For TiSiO4 (Cmmm), we look for the biaxial strain in the (010) plane at which the mean nearest-neighbour distance comes to 1.829 Å within 0.002 Å. All runs use rigid-ion Morse and are done in LAMMPS 22 Jul 2025. Runs can be done at -1.6, -0.8, 0, +0.8 and +1.6 %, but not at any setting in between or beyond.

We start at +0.8 % and get 1.852 Å.

The value we have is too high, and we know that stretching a crystal usually moves its atoms apart. That points us to 0 %. This run gives 1.841 Å.

From a straight line through the two latest results, the target should be reached at about -0.87 %. Running at -0.8 %, the nearest option, gives 1.829 Å.

This result is close enough, so no further runs are needed.